Calculations with PBE+D3(BJ), carried out in VASP, are used to find the biaxial strain in the (0001) plane at which MoS2 (P6_3/mmc) has a minimum direct gap of 1.76 eV, to within 0.01 eV. At settings other than -0.5, 0, +0.5 and +1 %, no runs could be done.

The first run, at +0.5 %, gives 1.65 eV. This value is too low. Since a single run does not indicate in which direction to proceed, a second run is made at 0 %. It gives 1.71 eV. A straight line fitted through the two latest points meets the target near -0.42 %. The closest setting available, -0.5 %, yields 1.76 eV. The result therefore agrees with the target of 1.76 eV within the tolerance, and no further run is needed.